Goal: among 9 crystals of space group P-3m1 that contain carbon, find one with a band gap of 1.71 eV within 0.04 eV. The band gap is computed with WC in FLEUR MaX-R8.1 for one candidate after another. The geometries come from an earlier relaxation with r2SCAN.

The mean atomic mass is already known for every candidate and is listed below.

```json
[
  {"candidate": "TaNbVC3", "mean atomic mass (u)": 60.1},
  {"candidate": "MgAl2C2", "mean atomic mass (u)": 20.5},
  {"candidate": "Sc3C2Br", "mean atomic mass (u)": 39.8},
  {"candidate": "CaAl2C2", "mean atomic mass (u)": 23.6},
  {"candidate": "Sc3C2I", "mean atomic mass (u)": 47.6},
  {"candidate": "Al2HgC2", "mean atomic mass (u)": 55.7},
  {"candidate": "Zr3CN2", "mean atomic mass (u)": 52.3},
  {"candidate": "BeAl2C2", "mean atomic mass (u)": 17.4},
  {"candidate": "Sc3C2Cl", "mean atomic mass (u)": 32.4}
]
```

Earlier results for crystals of space group P-3m1 that contain carbon show that those with a higher mean atomic mass mostly have a smaller band gap. This relation guides the choice among the candidates. Starting with Al2HgC2, I obtain a band gap of 0.00 eV. The value lies below the target, which points to a lower mean atomic mass. The next candidate is MgAl2C2, with 20.5 u, and it yields 1.69 eV. That is within tolerance of the target, so this is the crystal the search was for.